Search over 10 crystals that contain platinum for a net spin moment per atom of 0.556 μB, within 0.050 μB. One PBEsol calculation per candidate, run in FLEUR.

The candidates and their densities of states near the Fermi level, as found in earlier calculations, are as follows.

\begin{tabular}{lr}
\hline
candidate & DOS within 0.2 eV of the Fermi level (states/eV per atom) \\
\hline
Mn4Co3Pt (P4/mmm) & 0.76 \\
Ni3Pt (Pmmm) & 1.58 \\
Mn3Fe2Pt (P-3m1) & 0.83 \\
MnFe3NiPt (Pm) & 1.26 \\
FePdPt2 (Pmmm) & 0.94 \\
MnCoPd3Pt3 (P-4m2) & 1.21 \\
CoNi3Pt4 (P4mm) & 1.34 \\
FePd2Pt (Heusler) & 0.82 \\
MnCoPt6 (R-3m) & 1.30 \\
Fe2Ni3Pt3 (Pmm2) & 0.82 \\
\hline
\end{tabular}

In earlier results for crystals that contain platinum, density of states near the Fermi level and net spin moment per atom mostly move in opposite directions: a higher density of states near the Fermi level goes with a smaller net spin moment per atom. The next candidate is chosen on that basis. Starting with MnFe3NiPt: 1.485 μB. Too high. Ni3Pt, whose density of states near the Fermi level is 1.58 states/eV per atom, is higher in density of states near the Fermi level and gives 0.560 μB. That is within the tolerance around the target of 0.556 μB, so this crystal is the answer. The search took two runs.